For Ni3Au (Imm2), I searched for the biaxial strain in the (010) plane that gives a density of states near the Fermi level of 1.720 states/eV per atom, within 0.005 states/eV per atom. The runs used PBEsol in VASP. Any run would have to use one of 0, +0.5, +1 and +1.5 %.

At +0.5 %, the first result is 1.682 states/eV per atom.

The value is below the target. With a single run the direction is unclear, so I tried +1.5 %. That gives 1.751 states/eV per atom.

From the last two runs, a linear estimate gives about +1.05 %. The closest available choice is +1 %. The result there is 1.717 states/eV per atom.

That result meets the target within the tolerance. No further runs are needed.